Exercise: which of 16 films that contain silicon has an ionisation energy of 4.32 eV, within 0.20 eV? The ionisation energy is calculated with WC in GPAW, one candidate at a time. The crystal structures were relaxed beforehand with r2SCAN. Start with what is known. Earlier calculations give the following band gaps for the candidates.

| candidate | crystal structure | film | band gap (eV) |
|---|---|---|---|
| Si4GeSn(010) | Imm2 | 18.0 Å, H-capped | 0.317 |
| ZrSiO4(110) | I4_1/amd | 9.4 Å | 4.188 |
| CdSiTeC(11-20) | R3m | 5.8 Å | 0.721 |
| Mg2Si(110) | antifluorite | 4.5 Å | 0.587 |
| LiSi2N3(110) | Cmc2_1 | 4.6 Å | 3.296 |
| BeSiAs2(110) | I-42d | 11.3 Å | 0.438 |
| Si3GeSn2(11-20) | P3m1 | 8.2 Å, H-capped | 1.005 |
| SiO2(0001) | P3_221 | 5.5 Å | 3.777 |
| BaMgSi(100) | P4/nmm | 4.6 Å | 0.412 |
| Al2SiGeO7(010) | Cm | 7.8 Å | 2.946 |
| SiC(10-10) | wurtzite | 8.0 Å, H-capped | 2.856 |
| SnSiO4(010) | P2_12_12 | 9.8 Å | 1.758 |
| SiGe(010) | Cm | 7.9 Å, H-capped | 1.156 |
| SiGeO4(100) | Cmmm | 15.2 Å | 2.661 |
| HfSiC2(11-20) | P3m1 | 6.7 Å | 1.143 |
| TiSiO4(010) | Pmc2_1 | 15.3 Å | 3.122 |

What do earlier results tell us? For films that contain silicon, the ionisation energy is mostly higher when the band gap is larger. We pick candidates with this in mind.

First we calculate ZrSiO4(110). This gives 7.79 eV. This is too high. So we pick a crystal with a smaller band gap: SnSiO4(010), with 1.758 eV. It gives 6.90 eV. The value exceeds the target. Next is BaMgSi(100), with a smaller band gap, namely 0.412 eV. The calculation gives 1.99 eV. The last two results define a straight line. On it, the target falls at a band gap of about 1.051 eV. Si3GeSn2(11-20) comes closest, with 1.005 eV, and gives 4.39 eV. This crystal is the one we were looking for.